The question for this part of the work was at what shear strain between [100] and [010] the minimum direct gap of ZnSiN2 (Pna2_1) comes to 5.11 eV, within 0.01 eV. We answered it with HSE06 calculations in VASP 6.6.1. The set of settings we were able to run comprises 0, +1.8, +3.6 and +5.4 % and nothing else.

The first run, at 0 %, gave 5.19 eV.

Since the first result was too high and had come from a setting at the edge of the range, every remaining candidate lay on a single side of it. The search moved to +3.6 %, and this run gave 5.11 eV. Since this is within the tolerance, the search was complete.